This search concerns Ge6SnPb (Pm). We want its density to come to 5.73 g/cm³, within 0.02 g/cm³, by choosing the biaxial strain in the (100) plane. Each setting is calculated with PBE in VASP. The runs are limited to -2, -1, 0, +1 and +2 %.

The first run is at +2 %. It gives 5.53 g/cm³.

Our value is too low. It is known that stretching a crystal usually lowers its density. This points to 0 % as the next setting. With 0 %, the value is 5.70 g/cm³.

The result moved toward the target and stopped short. The next setting is -2 %, further on. It yields 5.87 g/cm³.

One result at -2 % and one at 0 % enclose the target. The next setting, -1 %, lies between them. It gives 5.78 g/cm³.

Here the target of 5.73 g/cm³ lies between two neighbouring settings, -1 % and 0 %. Neither of their results is within the tolerance. Of the two, 0 % comes closest, at 5.70 g/cm³. Interpolating linearly, the target would be met at about -0.4 %.

Every run from this section appears in the following table. The rows follow the order of the runs.

```
strain (%)  density (g/cm³)
2                      5.53
0                      5.70
-2                     5.87
-1                     5.78
```